To find a shear modulus of 70.7 GPa, within 3.0 GPa, among 11 crystals of space group P4/nmm that contain nitrogen, we evaluate the candidates one at a time with PET-OMAD-S in UPET. The following table reports the volume per atom of each candidate as known from earlier calculations.

| candidate | volume per atom (Å³) |
|---|---|
| TiV2N | 11.4 |
| GaInN2 | 11.1 |
| VRuN | 10.2 |
| ZrWN | 14.0 |
| VWN | 10.9 |
| YInN2 | 13.5 |
| TaRuN | 11.8 |
| TiTa2N | 13.8 |
| HfTiN2 | 10.5 |
| TaVN | 11.3 |
| TiWN | 11.8 |

Earlier results for crystals of space group P4/nmm that contain nitrogen show that those with a larger volume per atom mostly have a lower shear modulus, and this guides the choice of the next candidate.

The first candidate is YInN2, and its shear modulus is 102.8 GPa. Too high, so we pick a crystal with a larger volume per atom. The choice is ZrWN, at 14.0 Å³, which gives 52.3 GPa. A straight line through the last two results puts the target at a volume per atom of about 13.8 Å³. Of the candidates left, TiTa2N comes nearest with 13.8 Å³, and it gives 68.6 GPa. The search therefore ends with this crystal, after three runs.